This section identifies which of 11 crystals that contain niobium has a shear modulus of 70.0 GPa, within 7.0 GPa. We calculated candidates one by one with PBE in the unnamed plane-wave code. Earlier calculations provide the volume per atom for all candidates. The table lists them.

<table>
<tr><th>candidate</th><th>volume per atom (Å³)</th></tr>
<tr><td>NbMoN2 (P-3m1)</td><td>10.5</td></tr>
<tr><td>TaNbN2 (P-3m1)</td><td>10.9</td></tr>
<tr><td>NbAlPb2O6 (Amm2)</td><td>12.6</td></tr>
<tr><td>NbC (WC type)</td><td>11.6</td></tr>
<tr><td>Ta7NbC8 (C2/m)</td><td>11.2</td></tr>
<tr><td>NbAu3Se4 (P-43m)</td><td>28.8</td></tr>
<tr><td>NbVN2 (Pmm2)</td><td>9.8</td></tr>
<tr><td>TaNb2P3 (P-6m2)</td><td>16.0</td></tr>
<tr><td>TiNbO4 (P-42_1m)</td><td>11.4</td></tr>
<tr><td>NbOsO4 (Cmmm)</td><td>11.4</td></tr>
<tr><td>NbMo (Cmmm)</td><td>16.8</td></tr>
</table>

The choice of candidates followed a trend from earlier results for crystals that contain niobium. In these, the shear modulus mostly falls as the volume per atom rises.

The first candidate is TaNb2P3. Its shear modulus is 118.8 GPa. To lower the result, we chose NbMo, whose volume per atom is larger (16.8 Å³). This gives 73.8 GPa. Its value matches 70.0 GPa within the tolerance, so this crystal is the one we looked for.